## Screening crystals of space group P-4m2 for one particular maximum atomic spin moment

The task is to find, among 10 crystals of space group P-4m2, one with a maximum atomic spin moment of 2.927 μB, give or take 0.100 μB. Each candidate is calculated in turn with r2SCAN in the unnamed plane-wave code. Before these calculations, the structures had already been relaxed with PBEsol. Previous work has computed the density of states near the Fermi level for each candidate. The table collects these values.

| candidate | DOS within 0.2 eV of the Fermi level (states/eV per atom) |
|---|---|
| In2Co3Ni3C2 | 0.65 |
| FeNi3Pd3Pt | 0.78 |
| Cd2Co3Ni3N2 | 0.47 |
| TiNbO4 | 0.58 |
| RbAlCuN2 | 0.13 |
| FeNi3PtRu3 | 1.02 |
| FeCo3Ni3Pt | 0.77 |
| Li2Co3Ni3C2 | 0.67 |
| MnCo4Ni3 | 0.72 |
| Cr3C2F | 0.42 |

For crystals of space group P-4m2, the density of states near the Fermi level and the maximum atomic spin moment tend to rise together. Earlier results show that a higher density of states near the Fermi level mostly means a larger maximum atomic spin moment. The search follows that hint.

1. The first candidate is Li2Co3Ni3C2. Its maximum atomic spin moment comes out at 1.489 μB.
2. The result falls short. We turn to a crystal with a higher density of states near the Fermi level: FeNi3PtRu3, at 1.02 states/eV per atom. Its result is 2.871 μB.

The result falls within the tolerance. This is the crystal the search set out to find.